Goal: find which of 13 crystals that contain magnesium has a volume per atom of 12.00 Å³, within 0.70 Å³. We calculate the volume per atom one candidate at a time with PBE in VASP.

We already have the mean atomic mass for all candidates, listed here:

```
candidate   structure  mean atomic mass (u)
MgNb2O4        spinel                 39.16
Mg3Sn2N2         P4mm                 48.34
Mg3S2            Pmmm                 27.41
SrMgCl4        P4/mmm                 42.29
Mg2As          I4/mmm                 41.18
MgB            P4/mmm                 17.56
MgCd3O2         P-3m1                 65.59
MgSn4N         P4/mmm                 85.53
MgCdF4          P-6m2                 35.45
MgO              R-3m                 20.15
Mg2S             I4/m                 26.89
MgCd3S4        P4/mmm                 61.22
MgCd2TeSe2     P4/mmm                 89.11
```

The choice is guided by earlier results for crystals that contain magnesium, where a higher mean atomic mass mostly came with a larger volume per atom.

Run 1 is MgSn4N, and the volume per atom comes out as 24.19 Å³. Too high, so we chose SrMgCl4, with a lower mean atomic mass of 42.29 u. It gives 25.29 Å³. The result for SrMgCl4 goes against the guide, so there is more at play than mean atomic mass. We keep going. Since the value exceeds the target, the next candidate is MgB, whose mean atomic mass is lower at 17.56 u. Its result is 12.08 Å³. This one fits 12.00 Å³ within the tolerance, so the search ends here after three runs.